For Al2SbAs (P4/mmm) we seek the pressure that brings its volume per atom to 19.86 Å³, allowing a tolerance of 0.05 Å³. The calculations are run with LDA in CP2K 2026.2. It should be borne in mind that the computations are limited to 0, 1, 2 and 4 GPa.

The first run, at 0 GPa, gives 20.34 Å³.

Our value is too high at this stage. Since pressure lowers the volume per atom, the next setting to try is 2 GPa, and it gives 19.85 Å³. This lies within the tolerance, so we are finished after two runs.